## Finding the biaxial strain in the (001) plane that gives TiWO4 (C2/m) the wanted volume per atom

Let's find, for TiWO4 (C2/m), the biaxial strain in the (001) plane at which the volume per atom is 11.67 Å³, allowing 0.01 Å³ either way. The calculations are done with PBE in VASP. The runs available to us cover -1.5, -1, -0.5 and 0 %, and nothing in between.

At 0 %, the first calculation comes out at 11.85 Å³. So far the result is too high. We know that stretching a crystal usually gives it more volume. That points us to -0.5 %, which comes out at 11.76 Å³. Put a straight line through the last two results and it crosses the target around -1.00 %. The closest setting on offer is -1 %, which gives 11.67 Å³. Close enough to 11.67 Å³, and the search ends after three runs.